Find one of 9 crystals that contain lead whose Debye temperature is 126.40 K, within 3.00 K. You compute the candidates one after another using PBEsol in VASP.

The table below lists the volume per atom of each candidate, taken from earlier calculations.

| candidate | volume per atom (Å³) |
|---|---|
| CdPb2SeS2 (P-3m1) | 24.42 |
| Pb4TeSe2S (Pmmm) | 28.96 |
| CdPbS2 (C2/m) | 22.69 |
| Ni3Pb (Cu3Au type) | 13.18 |
| Cs2PbCl6 (Fm-3m) | 31.44 |
| SrPbSe2 (R-3m) | 29.35 |
| Ge2SnPb (P-4m2) | 30.04 |
| SrPb3 (Cu3Au type) | 30.14 |
| HfPdPb (half-Heusler) | 21.45 |

Past results for crystals that contain lead guide the search. In these crystals a larger volume per atom mostly means a lower Debye temperature.

You start with Ni3Pb, which gives 345.14 K.

To bring the value down, you take Cs2PbCl6, with a larger volume per atom (31.44 Å³), and obtain 126.79 K.

The value is close enough to 126.40 K, so this crystal is the answer.